## A crystal with the wanted net spin moment per atom among films with (10-10) faces

Goal: find a crystal among 14 films with (10-10) faces with a net spin moment per atom of 1.977 μB ± 0.040 μB. Each candidate gets its own PBE run in CP2K.

The table lists the density of states near the Fermi level of each candidate, known from previous calculations.

| candidate | crystal structure | film | DOS within 0.2 eV of the Fermi level (states/eV per atom) |
|---|---|---|---|
| Ti3TeS2(10-10) | – | 8 Å, Te at the surface | 0.92 |
| NbMnAs2(10-10) | – | 9 Å, As at the surface | 0.69 |
| TaV3C2(10-10) | – | 10 Å, Ta at the surface | 0.73 |
| Nb3Mn3Bi2As4(10-10) | – | 9 Å, Bi at the surface | 0.71 |
| Nb4V2C3(10-10) | – | 8 Å, V at the surface | 0.70 |
| Ta4V2C3(10-10) | – | 8 Å, V at the surface | 0.64 |
| Nb3Mn3As4P2(10-10) | – | 9 Å, P at the surface | 0.65 |
| NbV3C2(10-10) | – | 10 Å, Nb at the surface | 0.73 |
| CrTe(10-10) | NiAs type | 3.6 Å | 0.36 |
| Ti9Nb2(10-10) | – | 14 Å, Nb at the surface | 1.25 |
| MnZn3O4(10-10) | – | 11 Å, Mn at the surface | 0.06 |
| FeGe(10-10) | P6/mmm | 5.7 Å | 0.64 |
| Ti3SeS2(10-10) | – | 8 Å, Se at the surface | 0.81 |
| Nb3Mn3Sn2As4(10-10) | – | 9 Å, Sn at the surface | 0.79 |

The choice leans on earlier results for films with (10-10) faces, where a higher density of states near the Fermi level has mostly meant a smaller net spin moment per atom.

The first run is for Ti9Nb2(10-10): 0.000 μB. Too low. Going to a lower density of states near the Fermi level, I picked CrTe(10-10) (0.36 states/eV per atom), which gives 2.000 μB. That is the one. Finished after two runs.